Which of 14 crystals that contain gallium has an effective electron mass of 0.109 mₑ, within 0.020 mₑ? Candidates are calculated one by one with mBJ in VASP 6.6.1. These calculations start from structures relaxed with r2SCAN. For each candidate, band gap is already known from earlier calculations:

| candidate | band gap (eV) |
|---|---|
| AlGa3Cd2S8 (C2) | 3.63 |
| Ga6As5N (P31m) | 0.64 |
| Sc3AlGaN5 (I4mm) | 1.34 |
| Ga5BN6 (R3) | 3.43 |
| ScGa3N4 (Pm) | 3.44 |
| Ga2CdS4 (spinel) | 2.74 |
| ScAlGa2O6 (Cm) | 5.07 |
| Al2Ga2SbAs2P (Aem2) | 1.43 |
| AlGaInAs3 (P3m1) | 1.03 |
| Al3GaO6 (Cm) | 5.79 |
| AlGaIn2S5O (Cm) | 1.66 |
| Sc3Al2GaN6 (Pmm2) | 1.91 |
| Sc2AlGa2N5 (C2/m) | 2.19 |
| Ga2InN3 (R3) | 1.96 |

The choice follows a trend seen before in crystals that contain gallium. A larger band gap there mostly means a larger effective electron mass.

First candidate: Al2Ga2SbAs2P. Effective electron mass: 0.192 mₑ. The result is above target, so Ga6As5N, with a smaller band gap of 0.64 eV, is next. It gives 0.110 mₑ. This crystal meets the target within tolerance. The search stops here.